### Finding the biaxial strain in the (010) plane that gives Se (Pmma) the wanted volume per atom

I need the biaxial strain in the (010) plane at which Se (Pmma) has a volume per atom of 22.06 Å³, with a tolerance of 0.04 Å³. To find it I ran PBEsol calculations in VASP at several settings. The settings open to me are -0.75, 0, +0.75 and +1.5 %. Nothing in between can be run.

The first run, at −0.75 %, gives 21.77 Å³.

It is known that stretching a crystal usually gives it more volume. The value I have is too low, so I stepped to 0 % on the appropriate side and obtained 22.05 Å³.

This is close enough to the target of 22.06 Å³, and the search ends after two runs.